Goal: find among 11 crystals that contain phosphorus one with a maximum zone-centre phonon frequency without LO shift of 1050 cm⁻¹ within 30 cm⁻¹. Candidates are calculated one after another using PBEsol in CP2K.

The bulk modulus of each candidate is known from earlier calculations. The table below lists them.

```
candidate,structure,bulk modulus (GPa)
ZnCuP,half-Heusler,110.1
Sr3PCl3,Pm-3m,36.2
TaNbPC,P-6m2,188.9
SnPbPCl,R3m,42.8
AgPN2,I-42d,197.2
Al3P2N,P3m1,98.3
B4PN3,P-43m,280.7
In4Sb3P,P-43m,46.0
GaTlAsP,R3m,59.6
SrSnPCl,R3m,23.9
Hf2P2S,P-3m1,71.7
```

Earlier results for crystals that contain phosphorus show a trend. Those with a higher bulk modulus mostly have a higher maximum zone-centre phonon frequency without LO shift. This guides the choice of the next candidate. The first candidate is Sr3PCl3. Its maximum zone-centre phonon frequency without LO shift comes out as 224 cm⁻¹. Too low. So the next pick has a higher bulk modulus. B4PN3, with 280.7 GPa, gives 1158 cm⁻¹. That is too high. Next comes a crystal with a lower bulk modulus: AgPN2, at 197.2 GPa. It gives 1040 cm⁻¹. The target was 1050 cm⁻¹. This crystal meets it. No further candidates are needed.